Task: find the pressure at which the density of Ga2In3BN6 (P3m1) reaches 6.27 g/cm³, within 0.02 g/cm³. Calculations use PBE in VASP. Runs can only be made at the following settings: 0, 2.5, 5 and 7.5 GPa.

Run 1 at 5 GPa: 6.38 g/cm³. Status: the value is too high. It is known that pressure raises the density. Setting 2.5 GPa lies on the side this indicates, and its result is 6.28 g/cm³. The search ends here, since the result is close enough to the target. Total: two runs.